## Searching crystals of space group C2 for a target Debye temperature

The aim is to find, among 9 crystals of space group C2, one with a Debye temperature of 183 K, within a tolerance of 4 K. The calculations use Stillinger-Weber in LAMMPS 22 Jul 2025 and are done one candidate at a time. Earlier calculations give the volume per atom for every candidate, as shown in the following table.

| candidate | volume per atom (Å³) |
|---|---|
| ZnCd4Hg3Te8 | 33.13 |
| Cd6TeS5 | 26.21 |
| Zn6Te5Se | 27.36 |
| Zn6Te2Se3S | 24.22 |
| ZnCd6Hg3Te8Se2 | 31.99 |
| Zn2Cd4Te4SeS | 29.35 |
| Cd4Hg2Te4SeS | 31.26 |
| Zn3Cd6HgTe8Se2 | 30.90 |
| Zn3Cd4HgTe8 | 31.74 |

For crystals of space group C2, earlier results suggest that a larger volume per atom usually comes with a lower Debye temperature, and the search follows this. Starting with Zn3Cd6HgTe8Se2, we obtain 198 K. Since the result exceeds the target, the next choice is ZnCd6Hg3Te8Se2, whose volume per atom of 31.99 Å³ is larger. It yields 182 K. That matches the target of 183 K, so this crystal is the one sought.